Using PET-MAD-S 1.6 in UPET 0.3.1, the strain along [010] under uniaxial stress was adjusted from run to run to bring the volume per atom of SiGeO4 (Cmmm) to 8.68 Å³, within 0.01 Å³. The available settings are limited to 0, +1, +2 and +3 %.

Starting at 0 %, the value obtained is 8.54 Å³.

The value so far is too low. Since stretching a crystal usually gives it more volume, the next run used +2 %, which gave 8.68 Å³. This is within the tolerance of the target, so the search ends here.